# The change in volume per atom of indium-doped crystals: locating a target value

The task is to find, among 10 indium-doped crystals, a crystal whose change in volume per atom is 1.74 %. A deviation of 0.10 % is allowed. The calculations use PBEsol in the unnamed plane-wave code, one crystal after another.

Earlier calculations give the distance to the site's neighbours of each candidate. They are listed below.

| candidate | crystal structure | defect | mean distance to neighbours (Å) |
|---|---|---|---|
| Si7C | Pmm2 | In-doped, cell of 32 atoms | 2.539 |
| SrTiO3 | Amm2 | In-doped, cell of 30 atoms | 2.099 |
| ZnHgS2 | P6_3mc | In-doped, cell of 32 atoms | 2.493 |
| TiAl | P4/mmm | In-doped, cell of 32 atoms | 2.881 |
| SiGe9 | R3m | In-doped, cell of 40 atoms | 2.566 |
| Al8Mo3 | C2/m | In-doped, cell of 33 atoms | 2.817 |
| PtSi | Pnma | In-doped, cell of 32 atoms | 2.764 |
| CdAs2 | I4_122 | In-doped, cell of 24 atoms | 2.794 |
| Mg3BiSb | P3m1 | In-doped, −0.8% biaxial strain in the (0001) plane, cell of 30 atoms | 3.170 |
| SrSiO3 | C2/c | In-doped, cell of 30 atoms | 2.027 |

What do earlier results tell us? For indium-doped crystals, the change in volume per atom is mostly smaller when the distance to the site's neighbours is larger. We pick candidates with this in mind.

We start with In-doped PtSi. The result is 2.11 %.

We are too high. A crystal with a larger distance to the site's neighbours should help. In-doped TiAl has 2.881 Å and gives 1.02 %.

A linear estimate from the last two results gives a distance to the site's neighbours of about 2.804 Å. Among the crystals left, In-doped CdAs2 is nearest, at 2.794 Å. There we get 1.36 %.

Summary of the search. Lower bound on the distance to the site's neighbours: 2.764 Å. Upper bound: 2.794 Å. Both bounds follow from the results so far and the search rule. Untried candidates in this range: none. Closest result: In-doped PtSi, with 2.11 %.